Which of the films that contain lithium has the wanted ionisation energy

We look for a crystal with an ionisation energy of 5.7 eV within 0.1 eV among 10 films that contain lithium. Each candidate gets its own HSE06@PBE calculation in GPAW 26.7.0. The calculations start from structures already relaxed with PBEsol. The table below lists the band gap for each candidate, taken from earlier calculations.

| candidate | crystal structure | film | band gap (eV) |
|---|---|---|---|
| RbLiS(100) | P4/nmm | 13.1 Å | 3.21 |
| Na2LiH3S3(100) | – | 11 Å, Li at the surface | 4.22 |
| RbLiF2(001) | C2/c | 7.7 Å | 7.06 |
| NaLiGa2Te4(100) | I-4 | 10.1 Å | 2.33 |
| LiAgTe(110) | half-Heusler | 6.9 Å | 1.40 |
| LiGaO2(001) | P4_12_12 | 6.4 Å | 4.38 |
| LiAgCl2(110) | P4/mmm | 8.0 Å | 2.86 |
| LiMgN(101) | P4_2/mmc | 5.8 Å | 2.09 |
| Li2S(110) | antifluorite | 4.0 Å | 4.31 |
| Li5BrCl4(010) | Immm | 7.7 Å | 5.89 |

Among films that contain lithium, a larger band gap mostly goes with a higher ionisation energy, according to earlier results. This guides our choice of candidates.

The first candidate is LiAgCl2(110), and its ionisation energy comes out as 6.0 eV. Since the value is too high, we choose LiMgN(101), with a smaller band gap of 2.09 eV, and obtain 4.1 eV. A straight line through the last two results places the target at a band gap of about 2.74 eV. Among the remaining candidates, NaLiGa2Te4(100) comes nearest, with 2.33 eV, and gives 5.7 eV. That matches the target 5.7 eV within the tolerance, and the search stops at this crystal after three runs.